Here is the question. Which of these 12 crystals of the CsCl type has a density of states near the Fermi level of 4.102 states/eV per atom, within 0.100 states/eV per atom? We calculate the density of states near the Fermi level one candidate at a time, with PBEsol in FLEUR. Before these calculations, the crystal structures had been relaxed. The method for that was LDA.

We do know the mean atomic mass of every candidate. The table lists it:

```
candidate  mean atomic mass (u)
LuMg                        100
FeNi                         57
TmCd                        141
FePt                        125
FePd                         81
YCd                         101
AlRu                         64
MnFe                         55
FeCo                         57
TmZn                        117
TiRu                         74
MgAg                         66
```

For crystals of the CsCl type, a higher mean atomic mass mostly goes with a higher density of states near the Fermi level. That is what earlier results show. So it guides which candidate we pick.

We calculate AlRu first and get 0.766 states/eV per atom. The value is below the target. Next comes a crystal with a higher mean atomic mass: TmCd, at 141 u. Its result is 4.133 states/eV per atom. That is close enough to the target. This crystal is the one, and it took two runs to find.